### Finding the biaxial strain in the (10-10) plane that sets the minimum direct gap of Zn3HgS4 (P3m1)

This search determines the biaxial strain in the (10-10) plane that brings the minimum direct gap of Zn3HgS4 (P3m1) to 2.725 eV (tolerance 0.009 eV). Each run is a PBE0@PBE calculation in GPAW. The structures had been relaxed with PBEsol before these calculations. Runs are available only at -2, -1, 0, +1 and +2 %.

Run 1 at +1 %: 2.555 eV.

The value falls short of the target. With a single point the direction is unknown, so the next run is at 0 %, giving 2.663 eV.

The last two results, joined by a straight line, point to about −0.6 %. We run the nearest available setting, −1 %, and obtain 2.697 eV.

A linear estimate from the last two runs puts the target near −1.8 %. The closest setting available is −2 %, and it yields 2.720 eV.

The value falls inside the tolerance, and the search ends here.